# Setting the density of C (diamond) by adjustment of the share of C replaced by Si

Calculations with MACE 0.3.16, using MACE-MPA-0, are employed to determine the share of C replaced by Si at which the density of C (diamond) equals 3.40 g/cm³ to within 0.03 g/cm³. Calculations are, however, available only at 0, 12.5, 50, 87.5 and 100 %, so the answer must be drawn from these settings alone.

The first run, at 0 %, gives 3.48 g/cm³. At the extreme setting tried first, the value came out too high. This leaves only the settings on one side of it, and of these 50 % is the next to be tried, yielding 3.16 g/cm³. Taking the last two results to lie on a straight line gives an estimate of about 13 %, and the run is made at the nearest available setting, 12.5 %. It gives 3.41 g/cm³. The result lies within the tolerance, so no further runs are needed.